Search for a target maximum zone-centre phonon frequency without LO shift among crystals of space group R-3m that contain sulfur

Using PET-OMAD-S in UPET, the maximum zone-centre phonon frequency without LO shift of 13 crystals of space group R-3m that contain sulfur is calculated one candidate at a time until one lies within 7.0 cm⁻¹ of 355.0 cm⁻¹. For each candidate, the volume per atom from earlier calculations is given in the table.

| candidate | volume per atom (Å³) |
|---|---|
| Al2CS | 12.01 |
| NaPt2S3 | 20.20 |
| Sn2SeS | 24.93 |
| RbLuS2 | 25.43 |
| LiMoS2 | 14.78 |
| CaPb3Se2S2 | 26.42 |
| Cd4TeS3 | 21.39 |
| NaScS2 | 19.66 |
| SrZn4S5 | 17.66 |
| Pb2SeS | 27.05 |
| SrPb3Se2S2 | 27.47 |
| CuSbS2 | 18.01 |
| LuTlS2 | 23.80 |

Earlier results for crystals of space group R-3m that contain sulfur show that those with a larger volume per atom mostly have a lower maximum zone-centre phonon frequency without LO shift. This trend guides the choice of candidates.

We start with NaScS2, which gives 338.3 cm⁻¹. Below the target, the search moves to a smaller volume per atom and takes CuSbS2 (18.01 Å³). This gives 266.8 cm⁻¹. The result for CuSbS2 moved away from the target, against the rule of thumb, so the volume per atom is not all that counts. The search continues. Being below the target, this calls for a smaller volume per atom. Al2CS, at 12.01 Å³, gives 547.5 cm⁻¹. A linear estimate from the last two results places the target near a volume per atom of 16.12 Å³. The closest remaining candidate is LiMoS2, at 14.78 Å³, with 355.3 cm⁻¹. The crystal matches the target value 355.0 cm⁻¹ within the tolerance, which ends the search.